At which strain along [100] under uniaxial stress does the density of Ga4As3P (Amm2) come to 4.737 g/cm³, within 0.005 g/cm³? We answer this with PBE calculations in VASP 6.6.1. The search is limited to the settings 0, +1.2, +2.4 and +3.6 %.

A run at 0 % comes first. It returns 4.830 g/cm³. The value so far is too high. We know that stretching a crystal usually lowers its density. The next setting is therefore +1.2 %. It gives 4.798 g/cm³. A straight line through the last two runs reaches the target at about +3.5 %. The nearest available setting is +3.6 %. It gives 4.736 g/cm³. This is close enough. The search is complete after three runs.

Below is the complete list of runs, in the order in which they were done.

| strain (%) | density (g/cm³) |
|---|---|
| 0 | 4.830 |
| 1.2 | 4.798 |
| 3.6 | 4.736 |